Here the question is at which pressure the density of SiC (zinc blende) comes to 3.47 g/cm³ (within 0.01 g/cm³). Calculations with Tersoff in LAMMPS provide the answer. Runs are available at 0, 5, 10 and 15 GPa and at no other settings.

A first run at 0 GPa returns 3.30 g/cm³. The value so far is too low. Since pressure raises the density, the next run moved to 10 GPa, which gave 3.44 g/cm³. We are closer now but not there yet, so we went on to 15 GPa and found 3.49 g/cm³. The search ends without a match. Settings 10 GPa and 15 GPa are neighbours, and their results bracket the target of 3.47 g/cm³ without either falling within the tolerance. The closest is 15 GPa, with 3.49 g/cm³. Interpolating linearly between them puts the target at roughly 13.0 GPa.